Which of 11 crystals of space group P4mm that contain oxygen has a density of 6.157 g/cm³, within 0.100 g/cm³? The density is calculated with AM05 in SIESTA, one candidate at a time. The following table gives the known mean atomic mass of every candidate.

| candidate | mean atomic mass (u) |
|---|---|
| CoAsO3 | 36.4 |
| CaTi2PbO6 | 43.9 |
| CoBiO3 | 63.2 |
| CoSbO3 | 45.7 |
| BaTiO3 | 46.6 |
| TiSnO3 | 42.9 |
| PbTiO3 | 60.6 |
| TiPbSeO2 | 73.2 |
| CaTiO3 | 27.2 |
| TiPbSO2 | 63.8 |
| Ba2ZrTiO6 | 51.0 |

For crystals of space group P4mm that contain oxygen, earlier results indicate that a higher mean atomic mass mostly goes with a higher density. The search uses this relation.

First, CoSbO3 is calculated, with a density of 6.869 g/cm³. A candidate with a lower mean atomic mass should bring the value down. The next one is CoAsO3, whose mean atomic mass is 36.4 u, and it gives 5.794 g/cm³. A straight line through the last two results puts the target at a mean atomic mass of about 39.5 u. Of the remaining candidates, TiSnO3 comes nearest (42.9 u) and gives 5.419 g/cm³. The result for TiSnO3 departs from the expected trend and takes the value away from the target, so the mean atomic mass cannot be all that matters. The search continues. A candidate with a higher mean atomic mass should bring the value up. The next one is CaTi2PbO6, whose mean atomic mass is 43.9 u, and it gives 6.058 g/cm³. This matches the target of 6.157 g/cm³ within the tolerance. The crystal sought has been found.